Target minimum optical phonon frequency for Al2O3 (R-3c), varying the pressure

The question is at which pressure the minimum optical phonon frequency of Al2O3 (R-3c) comes to 316 cm⁻¹, within 2 cm⁻¹. It is settled by PBEsol calculations run in VASP. Calculations are available at 0, 5, 10 and 15 GPa and at no other settings.

The first run, at 5 GPa, gives 311 cm⁻¹. The value is below the target. A single run says nothing about direction, so 10 GPa is tried as well and gives 320 cm⁻¹. No available setting gives 316 cm⁻¹ within the tolerance. Between the neighbours 5 GPa and 10 GPa it would be reached at about 7.8 GPa, judging by a straight line through their results. Closest run: 10 GPa, 320 cm⁻¹.